To find a crystal among 13 films with (010) faces that contain cobalt whose maximum atomic spin moment equals 3.684 μB within 0.100 μB, we calculated the maximum atomic spin moment candidate by candidate using r2SCAN in the unnamed code. The crystal structures used in these calculations had been relaxed beforehand with PBE. The candidates and their density of states near the Fermi level, taken from earlier calculations, are summarised in the following table.

| candidate | crystal structure | film | DOS within 0.2 eV of the Fermi level (states/eV per atom) |
|---|---|---|---|
| Fe5Co(010) | Cmmm | 4.0 Å | 0.951 |
| Fe3CoNiPt(010) | Amm2 | 5.6 Å | 0.842 |
| MnFe2Co(010) | Imm2 | 8.1 Å | 0.802 |
| Zr2VCoH6(010) | Amm2 | 3.6 Å | 0.365 |
| Fe3Co(010) | Cmmm | 6.0 Å | 0.686 |
| Na2CoRuO4(010) | C2/m | 7.6 Å | 0.192 |
| Fe6CoCu(010) | – | 8 Å, Cu at the surface | 0.637 |
| TiAl2CoPt2(010) | Amm2 | 3.9 Å | 0.748 |
| MnFe6Co(010) | – | 8 Å, Mn at the surface | 0.761 |
| Al6CoIr5(010) | Cmmm | 19.1 Å | 0.243 |
| Fe3Co2B5(010) | – | 7 Å, Co at the surface | 0.481 |
| Fe6CoPd(010) | – | 8 Å, Pd at the surface | 0.718 |
| Fe2CoPt(010) | Immm | 8.5 Å | 0.699 |

Earlier results for films with (010) faces that contain cobalt link a higher density of states near the Fermi level to a larger maximum atomic spin moment in most cases, and this tendency served as a guide in choosing among them. The first candidate, Fe6CoCu(010), gives a maximum atomic spin moment of 3.009 μB. The value falls short of the target, and we therefore selected MnFe2Co(010), whose density of states near the Fermi level of 0.802 states/eV per atom is higher. Its calculation gives 3.633 μB. Its value matches the target of 3.684 μB within the tolerance, so this is the crystal that was sought.